The runs below search 11 crystals that contain ruthenium for one whose density of states near the Fermi level is 0.45 states/eV per atom, allowing 0.03 states/eV per atom either way. Each run covers one candidate and uses AM05 in Elk 10.4.9. The crystal structures had been relaxed with r2SCAN before these calculations were made.

The following table shows the mean atomic mass of all candidates, known in advance.

| candidate | structure | mean atomic mass (u) |
|---|---|---|
| TiRu5W4 | P4/mmm | 128.86 |
| TiTa4Ru5 | P4/mmm | 127.70 |
| AlRu | CsCl type | 64.03 |
| RuSi | CsCl type | 64.58 |
| IrRuSi2 | P4/mmm | 87.36 |
| NbPtRu2 | P4/mmm | 122.53 |
| CoRuSi2 | P4/mmm | 54.04 |
| TaRu | CsCl type | 141.01 |
| NiRuSi2 | P4/mmm | 53.98 |
| TiNb4Ru5 | P4/mmm | 92.48 |
| RuAs | Pnma | 88.00 |

The choice of candidates is guided by earlier results for crystals that contain ruthenium. In these, a higher mean atomic mass has mostly come with a higher density of states near the Fermi level.

First, TiNb4Ru5 is calculated. Its density of states near the Fermi level is 1.04 states/eV per atom. Too high, so the next choice is NiRuSi2, whose mean atomic mass is lower (53.98 u). The result is 0.34 states/eV per atom. Drawing a straight line through the last two points gives a mean atomic mass of roughly 60.03 u for the target, and the nearest remaining candidate, AlRu (64.03 u), yields 0.79 states/eV per atom. A linear estimate from the last two results places the target near a mean atomic mass of 56.44 u. The closest remaining candidate is CoRuSi2, at 54.04 u. It gives 0.45 states/eV per atom. At 0.45 states/eV per atom, the value for CoRuSi2 is close enough to 0.45 states/eV per atom, and the search stops after four runs.